The aim is to find the pressure at which Pt2Si (I4/mmm) has a maximum zone-centre phonon frequency without LO shift of 358 cm⁻¹, within 2 cm⁻¹. Method: PBEsol in VASP. Calculations can be done at 0, 2.5, 5 and 7.5 GPa and at no other setting.

At 0 GPa the result is 344 cm⁻¹.

Starting at the extreme setting left a value that is too low. Every remaining setting lies on one side. The next run uses 2.5 GPa and gives 353 cm⁻¹.

A straight line through the last two runs reaches the target at about 3.9 GPa. The nearest available setting is 5 GPa, which gives 361 cm⁻¹.

No setting meets the target. 2.5 GPa and 5 GPa are neighbours, and the target lies between their results, but neither is within the tolerance. The closest is 5 GPa, with 361 cm⁻¹. A straight line between the two results reaches 358 cm⁻¹ at about 4.1 GPa.